### A crystal with the wanted effective electron mass among crystals that contain sodium

Using GPAW with PBEsol, I went through 15 crystals that contain sodium one at a time to find one with an effective electron mass of 0.63 mₑ, within 0.04 mₑ.

Here is the band gap for each candidate, taken from earlier calculations.

```
candidate            band gap (eV)
NaAl2AgTe4 (I-4)              1.44
Na2AgSbBr6 (Fm-3m)            0.55
NaGeNO (Pca2_1)               2.98
K7NaS4 (P-43m)                2.30
BaNa3LuSe4 (P-43m)            2.28
NaScO2 (R-3m)                 4.03
NaAgH2O2 (Pma2)               1.35
CsNaH2 (R-3m)                 1.99
NaBiO3 (R-3)                  1.30
K2Na2HCl3 (I4/mmm)            3.87
NaCuS (P4/nmm)                0.34
NaBeAgF4 (P6_3)               2.44
CsNaPb2Cl6 (P4/mmm)           1.78
NaLiAg6I8 (F-43m)             1.74
Na2S (antifluorite)           2.43
```

Among crystals that contain sodium, a larger band gap has mostly gone with a larger effective electron mass in earlier results, so the search uses that as a guide.

I started with K2Na2HCl3, which gives an effective electron mass of 1.39 mₑ. That's too high, so next is a crystal with a smaller band gap: NaLiAg6I8, at 1.74 eV. It gives 0.21 mₑ. The last two results, joined by a straight line, point to a band gap of about 2.50 eV. Among the candidates left, NaBeAgF4 is nearest, with 2.44 eV, and gives 0.61 mₑ. This crystal fits the target of 0.63 mₑ. The search ends here.